**Using the pressure to bring the mean nearest-neighbour distance of LiPbN (P4_2/mmc) to a wanted value**

Suppose we need LiPbN (P4_2/mmc) with a mean nearest-neighbour distance of 2.103 Å, within 0.003 Å. Which pressure achieves this? Calculations with PBE in VASP will tell. Calculations are available only at the following settings: 0, 1.5, 3, 4.5 and 6 GPa.

The first run, at 0 GPa, gives 2.155 Å.
The value so far is too high. Because pressure usually brings the atoms closer together, the next setting should lie on the side this indicates, so we try 1.5 GPa. It gives 2.136 Å.
A straight line through the last two runs reaches the target at about 4.1 GPa. The nearest available setting is 4.5 GPa, which gives 2.104 Å.
With this result inside the tolerance, the search ends after three runs.